The task is to find which of 9 tin-doped crystals has a substitution energy of 0.862 eV, within 0.100 eV. For this, the substitution energy of one candidate after another is calculated with PBEsol, using VASP 6.6.1.

The table below gives the change in volume per atom for each candidate, as obtained in earlier calculations.

| candidate | crystal structure | defect | change in volume (%) |
|---|---|---|---|
| AlGaSbAs | Pmm2 | Sn-doped, cell of 32 atoms | 2.0 |
| FeBO3 | R-3c | Sn-doped, cell of 40 atoms | 2.7 |
| AlGaCu2O4 | P-3m1 | Sn-doped, cell of 32 atoms | 4.1 |
| Ti4Sb3 | I-43d | Sn-doped, cell of 28 atoms | 0.0 |
| Li6Tl5Cd | P3m1 | Sn-doped, cell of 36 atoms | −0.2 |
| Ga4AsN3 | P-43m | Sn-doped, cell of 32 atoms | 1.8 |
| AlInS3 | R-3 | Sn-doped, cell of 30 atoms | 3.0 |
| YVO4 | I4_1/amd | Sn-doped, cell of 36 atoms | 2.5 |
| TiNbAlC | P-6m2 | Sn-doped, cell of 32 atoms | 0.9 |

From earlier results it is known that, for tin-doped crystals, the substitution energy is mostly higher when the change in volume per atom is larger. This rule, which is limited to tin-doped crystals, is followed here. The first candidate is Sn-doped AlGaCu2O4, for which a substitution energy of 2.903 eV is obtained. The result lies above the target. For this reason Sn-doped AlInS3 is taken next, as its change in volume per atom is smaller (3.0 %). A value of 2.463 eV is obtained. The value is too high. The next candidate is therefore Sn-doped AlGaSbAs, whose change in volume per atom of 2.0 % is smaller, and 0.846 eV is found for it. The crystal that was sought has thus been found.